## The pressure at which InN (zinc blende) attains a given mean nearest-neighbour distance

For InN (zinc blende), the aim is a mean nearest-neighbour distance of 2.144 Å, within 0.003 Å, by adjusting the pressure. Each run is calculated with r2SCAN in VASP. Runs could be performed at 0, 5, 10 and 15 GPa and at no other settings.

The first run, at 0 GPa, gives 2.167 Å. Since pressure usually brings the atoms closer together and the present value is too high, 5 GPa is the natural next setting. It yields 2.143 Å. With this value inside the tolerance, no further runs are needed.